## Finding the share of Ti replaced by Zr at which HfTi3O8 (C2/m) has a desired lattice parameter b

To establish the share of Ti replaced by Zr at which the lattice parameter b of HfTi3O8 (C2/m) equaled 6.2282 Å to within 0.0200 Å, a series of SevenNet-l3i5+D3(BJ) calculations was run in SevenNet. Only the settings 0, 33.3, 66.7 and 100 % were available for the calculations.

The first run, at 100 %, gave 6.5262 Å.

An extreme setting was used first, and its result was too high. This left settings on one side only. Of these, 66.7 % was calculated next, with a result of 6.3834 Å.

A linear estimate from the last two runs placed the target near 31 %. The run at 33.3 %, the closest available setting, yielded 6.2245 Å.

The result was accordingly accepted as matching the target of 6.2282 Å, and the search was stopped.